Which of 12 crystals that contain zirconium has a mean nearest-neighbour distance of 2.233 Å, within 0.030 Å? We calculate the mean nearest-neighbour distance with PBE in VASP, one candidate at a time.

The table below gives the mean atomic mass of all candidates. These values are known beforehand.

```
candidate    structure  mean atomic mass (u)
ZrCuSiAs        P4/nmm                  64.4
ZrNb2N3          P-62m                  53.2
ZrNb2H4         I4_1/a                  40.2
ZrTi2SnO8         Imm2                  36.1
ZrNb2Pb3O9          Pm                  69.5
ZrC2          I4_1/amd                  38.4
Sr4ZrSn3O12       P4/m                  49.5
ZrSi2N4             Pm                  29.1
Zr2Ge2PCl         P4mm                  65.7
ZrSn3O8           P3m1                  47.9
ZrSiSnC           Pmm2                  62.5
KLaZr2O6          Pmma                  45.6
```

In crystals that contain zirconium, mean atomic mass and mean nearest-neighbour distance mostly rise together: a higher mean atomic mass goes with a larger mean nearest-neighbour distance. Earlier results show this, and we use it here.

1. For Zr2Ge2PCl, the first candidate, the mean nearest-neighbour distance is 2.705 Å.
2. The result is above the target. Next: a crystal with a lower mean atomic mass, namely ZrNb2H4 (40.2 u). Result: 1.988 Å.
3. A straight line through the last two results reaches the target at a mean atomic mass near 48.9 u. The closest candidate still left is Sr4ZrSn3O12 (49.5 u), which gives 2.186 Å.
4. From a straight line through the two most recent points, a mean atomic mass of about 51.7 u is expected to meet the target. Among those left, ZrNb2N3 (53.2 u) is nearest, and its result is 2.218 Å.

So the search ends with this crystal, close enough to 2.233 Å.